At what pressure does AlH3 (R-3c) reach a lattice parameter c of 11.4959 Å, within 0.0100 Å? Calculations with LDA in VASP can answer that, as follows. Runs can be set up at 0, 1.5, 3, 4.5 and 6 GPa, but not at any setting other than these.

I started at 0 GPa, which gives 11.6984 Å. The value so far is too high. Since pressure usually shortens the lattice parameters, the next setting to try is 1.5 GPa, which gives 11.6264 Å.

A linear estimate based on the last two runs suggests 4.2 GPa. The closest setting is 4.5 GPa, and the calculation there gives 11.4950 Å. This result is close enough to 11.4959 Å, and the search ends after three runs.